We look for the biaxial strain in the (001) plane at which MnFeNi4Pd2 (P4/mmm) has a volume per atom of 11.94 Å³, within 0.01 Å³, and run PBEsol calculations in Quantum ESPRESSO to find it. Only -0.5, 0, +0.5 and +1 % are available as settings for the runs.

Starting at +0.5 %, we obtain 12.00 Å³. The current value is too high. Physics tells us that stretching a crystal usually gives it more volume. On that basis we pick -0.5 % next and get 11.89 Å³. A straight line through the last two points meets the target at roughly -0.05 %. At 0 %, the nearest setting, we get 11.94 Å³. That is within the tolerance, so no further runs are needed.